For CoNi6Cu (P4/mmm), the strain along [001] under uniaxial stress giving a transverse strain of 0.7 % within 0.1 % is located with EAM calculations in LAMMPS. The settings available for runs are limited to -1.6, -0.8, +0.8 and +1.6 %.

The first run, at −0.8 %, gives 0.3 %.

It is known that a crystal that is stretched in one direction usually shrinks across it. With the current value too low, −1.6 % was therefore chosen next, and 0.6 % was obtained.

The target of 0.7 % is thus met within the tolerance, and the search is concluded after two runs.